**Biaxial strain in the (001) plane needed for a given in-plane stress in TiO2 (P4_2/mnm)**

At which biaxial strain in the (001) plane does TiO2 (P4_2/mnm) reach an in-plane stress of −1.712 GPa, within 0.400 GPa? Runs with PBEsol in the unnamed plane-wave code answer this. Only -1, -0.5, +0.5 and +1 % are open for calculation.

First run at +1 % gives 3.538 GPa. As more stretching needs more tensile stress, a value that is too high calls for a step toward +0.5 %. That run gives 1.805 GPa.

Straight-line estimate: −0.51 %. Next run at −0.5 %, the nearest available, returns −1.868 GPa. The target is met within tolerance after three runs. No further runs.